This section seeks the strain along [1-100] under uniaxial stress that brings the uniaxial stress of Ti (P6/mmm) to 1.560 GPa, within 0.200 GPa. The calculations are done with PBEsol in Quantum ESPRESSO. Only the settings -1, -0.5, +0.5 and +1 % were available for the runs.

A first run is made at -0.5 % and gives -0.832 GPa.
It is known that more stretching needs more tensile stress. With the present value too low, the next run therefore uses +0.5 %, which yields 0.857 GPa.
The last two runs, joined by a straight line, place the target at about +0.92 %. At +1 %, the nearest setting to that, the result is 1.634 GPa.
With this value inside the tolerance, the search is complete after three runs.